This section searches 10 crystals that contain chromium for a Drude plasma energy of 5.765 eV, with a tolerance of 0.100 eV. The calculations use PBEsol in Quantum ESPRESSO and proceed candidate by candidate. Earlier calculations give the volume per atom of every candidate. These values are collected in the following table.

<table>
<tr><th>candidate</th><th>volume per atom (Å³)</th></tr>
<tr><td>CrMo (Cmmm)</td><td>13.368</td></tr>
<tr><td>TiCrCN (R3m)</td><td>8.956</td></tr>
<tr><td>CrWCN (P3m1)</td><td>9.153</td></tr>
<tr><td>VCr (P4/nmm)</td><td>11.931</td></tr>
<tr><td>VCr (P4/mmm)</td><td>11.946</td></tr>
<tr><td>VCr (CsCl type)</td><td>11.908</td></tr>
<tr><td>CrFe (CsCl type)</td><td>10.849</td></tr>
<tr><td>CrB2 (P6/mmm)</td><td>7.353</td></tr>
<tr><td>VCrB4 (Immm)</td><td>7.498</td></tr>
<tr><td>CrP2 (P6/mmm)</td><td>12.575</td></tr>
</table>

For crystals that contain chromium, previous results link the two properties. A larger volume per atom usually comes with a higher Drude plasma energy. This guides the choice.

1. The search starts with VCr (P4/nmm). The result is 7.202 eV.
2. The result exceeds the target. We therefore turn to CrWCN, whose volume per atom of 9.153 Å³ is smaller. Its value is 4.697 eV.
3. A linear estimate gives a volume per atom of about 10.337 Å³ for the target. Of the candidates left, CrFe lies closest, at 10.849 Å³. It gives 5.720 eV.

With this result the target is met within the tolerance. This crystal is the answer, and the search took three runs.